For ZrTiN2 (R-3m), the biaxial strain in the (0001) plane is varied until the in-plane stress reaches -3.423 GPa within 0.700 GPa. Each run is a PBEsol calculation in Quantum ESPRESSO. No values are stored for settings other than -1.6, -0.8, +0.8 and +1.6 %.

At -1.6 %, the starting run gives -7.546 GPa. The value so far is too low. Since more stretching needs more tensile stress, the next run uses +0.8 %, which gives 3.700 GPa.

Drawing a straight line through the last two results puts the target near -0.72 %. The closest setting on offer, -0.8 %, gives -3.710 GPa. This is within the tolerance, so the search ends here.

Each run mentioned so far is given below, in order of execution.

```
strain (%)	in-plane stress (GPa)
-1.6	-7.546
0.8	3.700
-0.8	-3.710
```